Finding a crystal with a chosen density among crystals of space group Cm

Which of 14 crystals of space group Cm has a density of 11.737 g/cm³, within 0.200 g/cm³? The density is calculated with PBEsol in the unnamed plane-wave code, one candidate at a time. The table below lists the candidates with their mean atomic mass, which is already known.

| candidate | mean atomic mass (u) |
|---|---|
| GaAlAs2 | 62 |
| Ga3BAs3N | 57 |
| AlGa3O6 | 33 |
| AlGaInSb3 | 96 |
| Zn2AlAgSe3S | 67 |
| Hg3SeS2 | 124 |
| CaCuAuSn2 | 108 |
| AlIn3As4 | 84 |
| Zr2TaCo3 | 90 |
| Zn2PbTe2Se | 112 |
| Sn3Pb3SeS5 | 101 |
| HfNb | 136 |
| Y3Al3In2N8 | 43 |
| Mg2CdHg3S6 | 80 |

For crystals of space group Cm, earlier results suggest that the density tends to be higher when the mean atomic mass is higher. We let this guide the search.

A calculation for AlGaInSb3 comes first and yields 5.211 g/cm³. This is too low, so we turn to a crystal with a higher mean atomic mass: HfNb, with 136 u. It gives 11.617 g/cm³. The result fits the target of 11.737 g/cm³, so this is the crystal we wanted. In all, the search took two runs.